Which of 12 crystals that contain indium has a band gap of 4.555 eV, within 0.100 eV? The candidates were calculated one at a time with mTASK in VASP to answer this. Each structure entered these calculations after a prior relaxation with HSE06.

For every candidate, the table below gives the mean atomic mass, which was known beforehand.

| candidate | mean atomic mass (u) |
|---|---|
| Mg2InAgS4 (I-42m) | 49.94 |
| YInO3 (R3c) | 50.34 |
| InAu2BS4 (I-4) | 80.98 |
| Sc4AlInN6 (Cmmm) | 33.81 |
| Sc2InN3 (I4/mmm) | 41.13 |
| AgInTe2 (I-42d) | 119.47 |
| Mg4GaInAg2S8 (Amm2) | 47.12 |
| InCuTe2 (I-42d) | 108.39 |
| In2S3 (R-3c) | 65.16 |
| Sc2AlGa4InAs8 (Pm) | 69.37 |
| In2O3 (R-3c) | 55.53 |
| Li2InBS4 (I-4) | 33.47 |

The choice of candidates was guided by a trend seen earlier for crystals that contain indium: where the mean atomic mass is higher, the band gap is mostly smaller.

For In2S3, the first candidate, the calculated band gap is 1.896 eV. As the result falls short of the target, Li2InBS4, with a lower mean atomic mass of 33.47 u, is calculated next and gives 4.611 eV. This crystal meets the target within the tolerance and ends the search.